This section determines the biaxial strain in the (001) plane at which HfNiSi (half-Heusler) attains an in-plane stress of 5.265 GPa, within 1.000 GPa, using PBEsol calculations carried out in VASP. Calculations are available at -3, -1.5, +1.5 and +3 % and at no other settings.

At +3 %, the starting point, the result is 8.743 GPa. So far the result is too high. It is known that more stretching needs more tensile stress, and this points the search toward +1.5 %. The value there is 4.631 GPa. Here the result agrees with the target of 5.265 GPa to within the tolerance, and the search closes after two runs. Exactly 5.265 GPa would, by interpolation, correspond to roughly +1.73 %.